## Finding the pressure at which CaSn2PbO6 (Amm2) reaches a target lattice parameter a

Target: a lattice parameter a of 4.1384 Å for CaSn2PbO6 (Amm2), within 0.0020 Å. Setting to vary: pressure. Each value is calculated with SevenNet-l3i5 in SevenNet 0.13.0. Only 0, 2, 4 and 8 GPa can be used as settings.

The first run is at 4 GPa. It gives 4.1267 Å.

The value so far is too low. Since pressure usually shortens the lattice parameters, the next setting is 2 GPa. It gives 4.1382 Å.

Close enough. The search stops after two runs.